For Nb2O5 (C2/m), we search for the biaxial strain in the (010) plane that brings the strain normal to the plane to 1.64 %. A result within 0.20 % counts as a match. The method is MACE-MPA-0+D3(BJ), and the program is MACE. The runs are limited to -2, -1, +1 and +2 %.

At -1 %, the first run gives 0.82 %. It is known that a crystal that is stretched in a plane usually gets thinner across it. The current value is too low, so the next setting was -2 %. This run gave 1.70 %. This is within the tolerance of the target, so the search ends. By interpolation between the runs, the exact target of 1.64 % lies at about -1.93 %.